## Identifying a crystal with the required band gap among films that contain rubidium

The aim is to identify which of 9 films that contain rubidium has a band gap of 1.938 eV, within 0.200 eV. The band gap is calculated for one candidate at a time, using PBE in the unnamed code.

The following table gives the mean nearest-neighbour distance of each candidate, taken from previous calculations.

| candidate | crystal structure | film | mean nearest-neighbour distance (Å) |
|---|---|---|---|
| Rb2Se(110) | antifluorite | 5.7 Å | 3.360 |
| Rb2SnO2(100) | P2_12_12_1 | 11.8 Å | 2.375 |
| Rb2NiTe2(010) | Immm | 8.2 Å | 2.909 |
| RbTlSnF6(11-20) | P3m1 | 12.4 Å | 2.183 |
| RbKY2F8(11-20) | – | 8 Å, Rb at the surface | 2.275 |
| RbKCl2(110) | P4/mmm | 13.1 Å | 3.219 |
| CsRb4Ca2As3(100) | I4/mmm | 10.9 Å | 3.323 |
| RbScO2(11-20) | P6_3/mmc | 6.6 Å | 2.195 |
| RbCl(001) | rock salt | 6.7 Å | 3.286 |

For films that contain rubidium, previous results indicate that the band gap is mostly smaller where the mean nearest-neighbour distance is larger. The next candidate is chosen on this basis. Starting with RbKY2F8(11-20), the result obtained is 6.384 eV. The target has been exceeded, which calls for a larger mean nearest-neighbour distance. The next candidate is CsRb4Ca2As3(100), with 3.323 Å, and the result is 0.000 eV. The straight line through the two latest results reaches the target at a mean nearest-neighbour distance near 3.005 Å. Rb2NiTe2(010), whose mean nearest-neighbour distance of 2.909 Å is the closest among those left, gives 0.626 eV. The value lies below the target. The search therefore moves to Rb2SnO2(100), whose mean nearest-neighbour distance of 2.375 Å is smaller, and obtains 1.938 eV. This crystal is therefore the one sought, and the search ends after four runs.